**Determination of the pressure that yields a prescribed lattice parameter a in SrZrAl2O6 (P4/mmm)**

The pressure at which the lattice parameter a of SrZrAl2O6 (P4/mmm) reaches 3.660 Å, within 0.002 Å, is sought here by calculations with rigid-ion Morse in LAMMPS. The settings considered here are restricted to 0, 3, 6 and 9 GPa.

At 6 GPa, a value of 3.675 Å is obtained. It is known that pressure usually shortens the lattice parameters. With the current value too high, the calculation was therefore repeated at 9 GPa, which yielded 3.659 Å. With this value, the target of 3.660 Å is met within the tolerance, so the search was ended after two runs. Exactly 3.660 Å is estimated, by interpolation between the runs, to lie at about 8.81 GPa.